# TaVSi2 (Pmmm): adjusting pressure to reach a given volume per atom

The task in this entry is to find the pressure at which the volume per atom of TaVSi2 (Pmmm) comes to 13.537 Å³, with a tolerance of 0.060 Å³. I use LDA in VASP. The available settings are limited to 0, 5, 10 and 20 GPa. No other settings can be run.

At 0 GPa the result is 13.854 Å³. With the value too high at this point, I use the fact that pressure lowers the volume per atom. Accordingly I run 10 GPa next, which gives 13.202 Å³. A straight line through the last two runs reaches the target at about 4.9 GPa. The nearest setting available is 5 GPa, which gives 13.508 Å³. With this value inside the tolerance, the search is complete after three runs.